We calculate the density of WS2 (R3m) with LDA in SIESTA 5.4.2 at several values of the strain along [0001] under uniaxial stress until it equals 8.22 g/cm³ within 0.01 g/cm³. Runs can be made at -1.5, -1, -0.5 and 0 % only.

First, at -1 %, the result is 8.18 g/cm³.

The value is too low. Since stretching a crystal usually lowers its density, the next setting is -1.5 %, which gives 8.21 g/cm³.

The result is close enough to 8.22 g/cm³, so the search is complete after two runs.